This section searches 13 crystals that contain tantalum for a Debye temperature of 376.8 K, within 10.0 K. Calculations are done individually with GPAW, using PBE.

Values of mean nearest-neighbour distance for each candidate, from earlier calculations, are listed below.

```
candidate         structure  mean nearest-neighbour distance (Å)
ZrTaSi2                Pmmm                                2.669
TaVC2                P4/mmm                                2.170
TaWC2                P4/mmm                                2.210
HfTa2C3               P-3m1                                2.257
TaB2                 P6/mmm                                2.007
Ba2TiTaO6             Fm-3m                                2.208
TaNbSi2              P4/mmm                                2.574
BaTaO3     cubic perovskite                                2.234
TaCo2Ru              P4/mmm                                2.638
Ti3TaC4               Pm-3m                                2.189
TaIr3            Cu3Au type                                2.772
LiTaRu2             Heusler                                2.648
ZrTaC2               P4/mmm                                2.280
```

Among crystals that contain tantalum, a larger mean nearest-neighbour distance has mostly been found together with a lower Debye temperature in earlier results. This trend is used to select candidates.

First run: LiTaRu2, with a Debye temperature of 337.4 K.

Too low. Moving to a smaller mean nearest-neighbour distance, the next run is TaNbSi2 (mean nearest-neighbour distance 2.574 Å), with a result of 366.9 K.

This meets the target of 376.8 K, so the search ends with this crystal after two runs.